**Screening crystals of space group P2 for a chosen band gap**

Out of 12 crystals of space group P2, which has a band gap of 3.6 eV, within 0.2 eV? I computed candidates one after another with r2SCAN in VASP 6.6.1. Here are the candidates with their volume per atom, taken from earlier calculations:

| candidate | volume per atom (Å³) |
|---|---|
| ScTa2AlO8 | 10.9 |
| Zn2Cd2TeSe2S | 26.2 |
| ZrTiSi2Ge2 | 16.2 |
| SiGePbO6 | 17.6 |
| LaLuTaNbO8 | 12.9 |
| TiVMoSi6 | 13.3 |
| YScNb2O8 | 12.0 |
| Al8As5P3 | 21.9 |
| HfTi2SnO8 | 12.6 |
| TiTaVSi6 | 13.7 |
| GeSnO4 | 16.2 |
| Ca2AgAu3Si2S8 | 23.0 |

Going by past results for crystals of space group P2, those with a larger volume per atom mostly show a smaller band gap, and the candidate is chosen accordingly. Starting with Ca2AgAu3Si2S8: 1.3 eV. Fell short. Next, GeSnO4, whose volume per atom is smaller at 16.2 Å³, gives 2.6 eV. Joining the last two results by a straight line, the target falls at a volume per atom of about 11.0 Å³. Next is ScTa2AlO8, at 10.9 Å³: 4.0 eV. By a linear estimate the target needs a volume per atom of about 12.4 Å³. I ran HfTi2SnO8 (12.6 Å³), the nearest remaining, and got 3.5 eV. So this one matches 3.6 eV, and the search ends here.